# Finding the strain along [001] under uniaxial stress that gives ZnCdSe2 (P-4m2) a chosen volume per atom

Our question: at what strain along [001] under uniaxial stress does the volume per atom of ZnCdSe2 (P-4m2) reach 25.328 Å³, within 0.009 Å³? We answer it with PBE+D3(BJ) calculations in GPAW. The answer must come from the settings we can actually run. Those are -3, -2, -1 and 0 %, and only those.

First try: -1 %. This gives 25.301 Å³.

Physics tells us that stretching a crystal usually gives it more volume. The value is too low, so we step to 0 %. The result is 25.345 Å³.

None of the settings gives a result within the tolerance. The target of 25.328 Å³ is bracketed by the neighbours -1 % and 0 %. Of these, 0 % comes closest, with 25.345 Å³. If we join the two results by a straight line, the target sits at about -0.4 %.